The question: which of 12 crystals of space group C2/m that contain oxygen has a volume per atom of 11.03 Å³, within 0.30 Å³? The volume per atom is calculated with PBE in VASP, for one candidate at a time.

For each candidate we already have the mean atomic mass:

| candidate | mean atomic mass (u) |
|---|---|
| AlInAg2O4 | 52.7 |
| HfO2 | 70.2 |
| Li2Mn3SbO8 | 30.6 |
| La2AlGaO6 | 47.1 |
| Co2TeO | 65.4 |
| Mg2Cu3O5 | 31.9 |
| Li3Ni2SbO6 | 29.7 |
| As4TeSeO4 | 57.0 |
| Mn4HgO8 | 42.2 |
| ZnAl2Ga2CdO8 | 35.7 |
| MgZrO3 | 32.7 |
| Mg2ZnCd3O6 | 45.6 |

We use a rule from earlier results for crystals of space group C2/m that contain oxygen. A higher mean atomic mass usually comes with a larger volume per atom. This guides the choice.

We begin with Co2TeO. It gives 13.95 Å³.

Too high. The next candidate should have a lower mean atomic mass. We take AlInAg2O4 (52.7 u), which gives 13.30 Å³.

This is above the target. Next comes Mn4HgO8, whose mean atomic mass is lower: 42.2 u. It gives 18.60 Å³.

Against the rule of thumb, Mn4HgO8 takes us further from the target. The mean atomic mass is clearly not the only factor. We keep going. A lower mean atomic mass should bring the value down. So we try Li3Ni2SbO6, at 29.7 u. The result is 9.62 Å³.

A straight line through the last two results puts the target at a mean atomic mass of about 31.7 u. Of the candidates left, Mg2Cu3O5 comes nearest, at 31.9 u, and it gave 10.06 Å³.

This is below the target. Next comes ZnAl2Ga2CdO8, whose mean atomic mass is higher: 35.7 u. It gives 10.86 Å³.

The search ends here. This crystal is the one.